Using UPET 0.3.1 with PET-OMAD-S, the search determines the pressure at which the density of GaAs (Pa-3) equals 6.010 g/cm³, within a tolerance of 0.020 g/cm³. Runs are possible only at the following settings: 0, 1.5, 3 and 6 GPa.

At 0 GPa, the starting point, the result is 5.748 g/cm³. It is known that pressure raises the density. With the value so far too low, the workflow continues on the side this indicates and calculates 3 GPa, which yields 6.013 g/cm³. Since the result falls inside the tolerance, the search is complete after two runs.